The minimum direct gap of SiGe2P3 (single layer) depends on the biaxial strain in its plane. We look for the setting that gives 1.77 eV, within 0.02 eV. Each run uses PBE in VASP. The runs exist for 0, +1.5, +3 and +4.5 %, and for no other settings.

We begin with +4.5 %. This gives 1.30 eV. With the first run placed at the extreme end of the range and its result too low, the search could only move in one direction. +1.5 % was therefore tried next, giving 1.66 eV. The last two runs give a linear estimate of about +0.6 %. We choose 0 %, the closest setting, and find 1.78 eV. That is close enough to 1.77 eV, and we stop here after three runs.

Here are all the runs in order.

\begin{tabular}{lr}
\hline
strain (\%) & minimum direct gap (eV) \\
\hline
4.5 & 1.30 \\
1.5 & 1.66 \\
0 & 1.78 \\
\hline
\end{tabular}